### Searching crystals of space group R32 for a target refractive index

Among 13 crystals of space group R32, the one with a refractive index of 1.54, within 0.03, is sought. The refractive index is calculated for one candidate at a time, with PBEsol in VASP.

For each candidate, band gap has already been calculated. The results are given in the table.

```
candidate	band gap (eV)
Sc5AlN6	0.55
LuYO3	4.20
MgSiO3	5.02
ZnSiO3	3.18
MgGeO3	2.98
MgHfO3	4.70
SiO2	5.63
GaInO3	1.59
ZrCdO3	2.43
KMg2BO3F2	4.41
KZn2BO3F2	3.39
LuYAl2O6	5.30
CsBe2BO3F2	6.06
```

It has been found for crystals of space group R32 that, where the band gap is larger, the refractive index is mostly lower. This guides the search.

1. The search begins with LuYO3. It gives 2.07.
2. This is too high. So a crystal with a larger band gap is taken next: CsBe2BO3F2, with 6.06 eV. It gives 1.53.

The target of 1.54 is met by this crystal. The search stops here.